The uniaxial stress of BaTiO3 (P6_3/mmc) is to be brought to 4.080 GPa, within 0.500 GPa, by choice of the strain along [0001] under uniaxial stress. Runs at several settings are calculated with PBE in the unnamed code. Only the settings -2, -1, +1 and +2 % can be used for the runs.

First, +2 % is tried. This gives 4.955 GPa. Because more stretching needs more tensile stress, a value that is too high indicates on which side the next setting should lie. The setting -1 % was taken and yielded -2.598 GPa. The results at -1 % and +2 % lie on either side of the target. A run at +1 %, in between, gives 2.517 GPa. Between the neighbouring settings +1 % and +2 % the target of 4.080 GPa is crossed, yet neither result falls within the tolerance. The best result, 4.955 GPa, was obtained at +2 %. If a straight line is drawn between the two results, 4.080 GPa is reached at about +1.6 %.

The runs described in this section are listed below in chronological order.

| strain (%) | uniaxial stress (GPa) |
|---|---|
| 2 | 4.955 |
| -1 | -2.598 |
| 1 | 2.517 |